Calculations with PBEsol in VASP are used to find out which biaxial strain in the (11-20) plane brings the density of Li8PbO6 (R-3) to 4.361 g/cm³, to within 0.008 g/cm³. It should be kept in mind that runs are possible only at -3, -2, -1 and 0 %.

Starting at 0 %, the calculated value is 4.305 g/cm³. The current result is too low. From physics it is known that stretching a crystal usually lowers its density. Following this, the next run used -2 % and gave 4.413 g/cm³. Drawing a straight line through the last two results puts the target at about -1.0 %. The closest available setting is -1 %, and there the value is 4.359 g/cm³. This result is close enough to the target of 4.361 g/cm³, and the search stops after three runs.